**A screen of crystals of space group P-6m2 for a given maximum zone-centre phonon frequency without LO shift**

The question here is which of the 12 crystals of space group P-6m2 comes to a maximum zone-centre phonon frequency without LO shift of 193 cm⁻¹, to within 20 cm⁻¹. Calculations are done one candidate at a time, with PET-OMat-S in UPET 0.3.1. Previous calculations supply the volume per atom of each candidate, shown in the table that follows.

| candidate | volume per atom (Å³) |
|---|---|
| Hf6AlSiC4 | 15.03 |
| ZrTa2N3 | 11.46 |
| ZrCo6NiGe5 | 13.04 |
| TiNbInC | 15.63 |
| Ni2AsI | 17.87 |
| WMoN2 | 10.13 |
| Zn2TeSe | 21.82 |
| CrFeB4 | 7.86 |
| AlAu2Sn | 21.32 |
| Sc7V | 23.18 |
| Al5W2N7 | 9.38 |
| Ca3Se2S | 25.68 |

For crystals of space group P-6m2, earlier results link a larger volume per atom to a lower maximum zone-centre phonon frequency without LO shift in most cases, so candidates were chosen with this in mind. Starting with Zn2TeSe, the calculated maximum zone-centre phonon frequency without LO shift is 161 cm⁻¹. With the result too low, the next choice is AlAu2Sn, which has a smaller volume per atom (21.32 Å³). The calculation gives 182 cm⁻¹. The result lies within the tolerance, which makes this the crystal being looked for.